**Finding the strain along [110] under uniaxial stress at which MgZnCl4 (P-4m2) has the desired transverse strain**

At what strain along [110] under uniaxial stress does the transverse strain of MgZnCl4 (P-4m2) reach -0.4 %, within 0.1 %? This is determined by calculations with r2SCAN+D3(BJ) in GPAW. Runs can be carried out at the following settings only: -2, -1, +1 and +2 %.

At -1 %, the first calculation yields 0.5 %. The value obtained is too high. Physically, a crystal that is stretched in one direction usually shrinks across it. The search accordingly proceeds to +1 %, with a result of -0.4 %. With -0.4 % at +1 %, the target of -0.4 % is met after two runs.